# Finding the right pressure for a chosen lattice parameter c in TaSbO5 (I4mm)

For TaSbO5 (I4mm), the aim is a lattice parameter c of 8.95 Å, within 0.02 Å. The question is what pressure gets there, and SevenNet-0 calculations in SevenNet 0.13.0 answer it. The calculations can only be run at a fixed set of settings: 0, 1.5, 3, 4.5 and 6 GPa.

At 0 GPa, the starting point, the result is 9.35 Å. The result so far is too high, and physics points the way: pressure usually shortens the lattice parameters. Moving accordingly to 1.5 GPa gives 9.24 Å. By a linear estimate from the last two runs, the target lies near 5.5 GPa. The run at 6 GPa, the nearest setting available, gives 8.90 Å. One result at 1.5 GPa is on one side of the target, one at 6 GPa on the other. A run at 4.5 GPa in between gives 9.02 Å. Here the search comes up empty. Results for the neighbouring settings 4.5 GPa and 6 GPa enclose the target of 8.95 Å, but both miss the tolerance. Closest is 6 GPa, at 8.90 Å, and a straight line between the two results meets the target near 5.4 GPa.